**How thickness of a film with (10-10) faces controls the minimum direct gap of AlN (wurtzite)**

At what thickness of a film with (10-10) faces does the minimum direct gap of AlN (wurtzite) reach 4.04 eV, within 0.01 eV? Calculations with HSE06@PBE in GPAW 26.7.0 answer this. All structures come from an earlier relaxation with r2SCAN. For this search, the available settings are 8.1, 10.8, 13.5 and 16.2 Å. Values in between cannot be calculated.

The first run, at 8.1 Å, gives 3.92 eV.

The first run used the setting at one end of the range. Its result was too low. Only settings on one side remain, so 10.8 Å comes next. It gives 4.04 eV.

That is close enough to 4.04 eV. The search stops after two runs.